Finding the biaxial strain in the (111) plane that gives AlFe3 (Fm-3m) the wanted maximum atomic spin moment

In this exercise, the biaxial strain in the (111) plane is varied until the maximum atomic spin moment of AlFe3 (Fm-3m) lies within 0.01 μB of 2.27 μB. The maximum atomic spin moment is calculated with PBEsol+SOC in VASP. Before these calculations, the structures had been relaxed with another method, PBEsol. Runs can only be set up at the following settings: -2, -1, 0, +1 and +2 %.

The first run, at 0 %, gives 2.31 μB. The value is too high. One run alone does not tell the direction, so we try +1 % next and get 2.33 μB. From a linear estimate based on the last two runs, the target lies near −2.0 %. The closest setting we can use is −2 %, giving 2.23 μB. A straight line through the last two runs reaches the target at about −0.8 %. The nearest available setting is −1 %, which gives 2.27 μB. That is close enough to 2.27 μB to lie within the tolerance, so the search stops after four runs.